Our task is to find the strain along [001] under uniaxial stress for which the volume per atom of AlTc2 (I4/mmm) comes to 14.286 Å³, allowing a deviation of 0.004 Å³. The calculations are done with optB88-vdW in CP2K. The available settings are -2.25, -1.5, -0.75 and 0 %. Any answer therefore has to be one of these values.

A first run at 0 % returns 14.316 Å³. The result so far is too high. Since stretching a crystal usually gives it more volume, the next setting should lie on the side that corrects this, so we ran −1.5 %, which gave 14.259 Å³. A linear estimate from the last two runs puts the target at roughly −0.79 %. The nearest setting available is −0.75 %, and the run there yields 14.287 Å³. This result meets the target within the tolerance, so we stopped the search at this point.